Which of 13 single layers has a maximum atomic spin moment of 1.4 μB, within 0.1 μB? To answer this, the candidates are calculated one at a time with r2SCAN in VASP. All structures had first been relaxed with PBEsol.

For each candidate, the density of states near the Fermi level is already known from earlier calculations. The following table gives these values.

<table>
<tr><th>candidate</th><th>DOS within 0.2 eV of the Fermi level (states/eV per atom)</th></tr>
<tr><td>VSnSe2S2</td><td>0.35</td></tr>
<tr><td>Mn2FeO6</td><td>0.59</td></tr>
<tr><td>Mo3Se2S4</td><td>0.22</td></tr>
<tr><td>VSn2S6</td><td>0.10</td></tr>
<tr><td>MnFeP2O6</td><td>0.48</td></tr>
<tr><td>MnFeP2Se6</td><td>0.48</td></tr>
<tr><td>VMoTeS3</td><td>0.33</td></tr>
<tr><td>TaCrS4</td><td>0.21</td></tr>
<tr><td>CrTe2</td><td>0.39</td></tr>
<tr><td>VPtTe2Se2</td><td>0.28</td></tr>
<tr><td>VW2Se2S4</td><td>0.21</td></tr>
<tr><td>TaCrTe4</td><td>0.22</td></tr>
<tr><td>TaCrSe4</td><td>0.21</td></tr>
</table>

Earlier results for single layers show that those with a higher density of states near the Fermi level mostly have a larger maximum atomic spin moment. This guides the choice.

First, VSn2S6 is calculated. The result is 1.1 μB. This is too low. So the next candidate should have a higher density of states near the Fermi level. It is VW2Se2S4, with a density of states near the Fermi level of 0.21 states/eV per atom. It gives 0.7 μB. The result for VW2Se2S4 moved away from the target. This goes against the rule of thumb. So the density of states near the Fermi level is not all that counts. The search goes on. As the result is too low, we proceed to VPtTe2Se2, whose density of states near the Fermi level of 0.28 states/eV per atom is higher. The calculation gives 1.4 μB. This is the crystal that was looked for. The search ends here.